Finding the right elastic constant C12 among crystals that contain tantalum

We look for an elastic constant C12 of 104.16 GPa, within 5.00 GPa, among 14 crystals that contain tantalum. The elastic constant C12 is calculated with PBE in VASP, one candidate at a time.

Here is the formation energy of each candidate, as found in earlier calculations.

```
candidate  structure  formation energy (eV/atom)
Ta2Nb3N5       P-6m2                      -1.168
NaLiTa2O4      P-3m1                      -2.297
TaMnAlRh       F-43m                      -0.559
LiTaRu2      Heusler                      -0.184
LuTaO4         I-4m2                      -3.271
TaFe3          Fm-3m                      -0.114
Ta3Al5        P4/mmm                      -0.229
HfTaNbC3        I4mm                      -0.765
TaNbAg2O6         R3                      -1.941
TaCd2BiO6        R-3                      -1.715
Li2TaAsO6       P4/m                      -1.964
LaTaGe2O8      I-4m2                      -2.257
Ba2TaInO6     P4/mmm                      -2.605
Na2TaNbO6       P4/m                      -2.597
```

Among crystals that contain tantalum, a higher formation energy mostly goes with a higher elastic constant C12, according to earlier results. That helps us pick the next candidate.

We begin with LiTaRu2 and get 143.51 GPa. The result is too high. We move to a lower formation energy and take Ta2Nb3N5 (-1.168 eV/atom). It gives 200.62 GPa. This is further from the target than before, even though Ta2Nb3N5 was chosen by the rule of thumb. Clearly the formation energy is not the only thing that matters. We keep going. We are above the target. So we look for a lower formation energy. LuTaO4, at -3.271 eV/atom, gives 93.37 GPa. We are below the target. So we look for a higher formation energy. Ba2TaInO6, at -2.605 eV/atom, gives 86.23 GPa. Ba2TaInO6 moved us away from the target. The formation energy alone does not decide the result. The search continues. We are below the target. So we look for a higher formation energy. NaLiTa2O4, at -2.297 eV/atom, gives 106.76 GPa. The search is over after five runs: this crystal is the one we were looking for.